# Screening crystals that contain aluminium by linear thermal expansion coefficient at 300 K

Among 11 crystals that contain aluminium, find one with a linear thermal expansion coefficient at 300 K of 8.9 ×10⁻⁶/K to within 0.5 ×10⁻⁶/K. Each candidate needs its own PBEsol calculation in Quantum ESPRESSO 7.5.

Below is the formation energy for each candidate. These values come from earlier calculations.

```
candidate,formation energy (eV/atom)
ZnAl2Se4 (I-4),-0.79
HfAlPd2 (P6_3/mmc),-0.85
Al2GaN3 (P3m1),-1.18
NbAl (Cmmm),-0.30
Al3BN4 (P-43m),-1.24
AlAgTe2 (I-42d),-0.28
TiAlN2 (P-4m2),-1.31
AlBPN (R3m),-0.82
CaAlSiH (P3m1),-0.43
HfAl3 (I4/mmm),-0.41
Al3Cu (I4/mmm),-0.04
```

We use a rule from earlier results for crystals that contain aluminium. A higher formation energy usually comes with a larger linear thermal expansion coefficient at 300 K. This guides the choice.

1. TiAlN2 comes first. Its linear thermal expansion coefficient at 300 K is 3.8 ×10⁻⁶/K.
2. A higher formation energy should bring the value up. So we try HfAlPd2, at -0.85 eV/atom. The result is 9.0 ×10⁻⁶/K.

This crystal meets the target of 8.9 ×10⁻⁶/K. The search is complete.